Here the question is which of 11 crystals of space group Cm reaches a shear modulus of 20.15 GPa, within 1.00 GPa. The candidates are calculated with PBEsol in VASP, one at a time. Each candidate's volume per atom has been calculated before, and the values are summarised below.

```
candidate,volume per atom (Å³)
Mg2ZnAl3Sb3Te3,30.381
Ba2Mg4SbAs3,27.707
Al3SbAsP,23.957
Al2Ga3AsP4,20.730
Al5SbAs3P,23.539
AlGa2Cd3As3Se3,25.195
Mg3ZnCd2Te6,32.673
Ga3SbAsP,23.527
AlIn2BiAs2,29.093
Bi3SbTe4Se2,31.412
AlIn3N4,14.120
```

For crystals of space group Cm, a larger volume per atom has mostly gone together with a lower shear modulus in earlier results. We use this to decide which candidate to try.

1. The first candidate is AlIn3N4, with a shear modulus of 64.27 GPa.
2. This is above the target. A larger volume per atom should help. Mg2ZnAl3Sb3Te3 has a volume per atom of 30.381 Å³, and its result is 20.74 GPa.

This matches the target within the tolerance, so this crystal is the one we were looking for.